# Minimum direct gap of Li4AgBr5 (I4/mmm) as a function of pressure

This search uses B3LYP in VASP 6.6.1 to find out at which pressure the minimum direct gap of Li4AgBr5 (I4/mmm) comes to 5.01 eV, within 0.01 eV. Structure relaxation was done separately, with PBE, ahead of the calculations reported here. Runs can be done only at 0, 0.5, 1 and 2 GPa, and at no other settings.

The search opens with a run at 0 GPa. The result is 4.96 eV. Run one used an extreme setting, and its value was too low. That leaves settings on one side only, and 0.5 GPa comes next, giving 5.01 eV. That is within tolerance of the target, so the search stops here after two runs.